The aim is to find the share of Mo replaced by Ta that gives WMo (Ama2) a density of states near the Fermi level of 0.812 states/eV per atom, to within 0.020 states/eV per atom. We run calculations with PBE in SIESTA to find it. Only the following settings are possible for the runs: 0, 25, 50, 75 and 100 %.

The first result, at 50 %, is 0.707 states/eV per atom. The value is too low. With only one run, we do not know which direction helps. We try 25 % next and get 0.543 states/eV per atom. From the last two runs, a straight line puts the target near 66 %. We use 75 %, which is nearest. This gives 0.804 states/eV per atom. This is within the tolerance, and the search is finished.